## Finding the biaxial strain in the (0001) plane that gives AlAg (WC type) the wanted volume per atom

The task is to find out at which biaxial strain in the (0001) plane the volume per atom of AlAg (WC type) equals 16.31 Å³, within 0.03 Å³, using calculations with r2SCAN+D3(BJ) in GPAW 26.7.0. Only the settings 0, +0.8, +1.6 and +2.4 % can be used for the runs, so we have to pick from this list.

Our first run is at 0 %. It gives 16.12 Å³. The current result is too low. We can use what we know, namely that stretching a crystal usually gives it more volume, to pick +1.6 % as the next setting. It gives 16.47 Å³. Following a straight line through the last two runs, the target should be at about +0.87 %. So we try +0.8 %, the nearest available setting, and get 16.29 Å³. We have hit the target of 16.31 Å³ closely enough, so no more runs are needed. In total the search took three runs.